We looked for the pressure that brings the lattice parameter c of SiO2 (P6_322) to 8.630 Å (tolerance 0.004 Å), calculating with PBE in VASP. Calculations can only be run at the following settings: 0, 2, 4, 6 and 8 GPa.

We started at 6 GPa, which gives 8.568 Å. At this stage the value is too low. Given that pressure usually shortens the lattice parameters, the next setting is 2 GPa, at 8.609 Å. Linearly, the target should lie near 0.0 GPa. The closest setting available is 0 GPa, and it gives 8.629 Å. That is within the tolerance of the target, so the search stops here.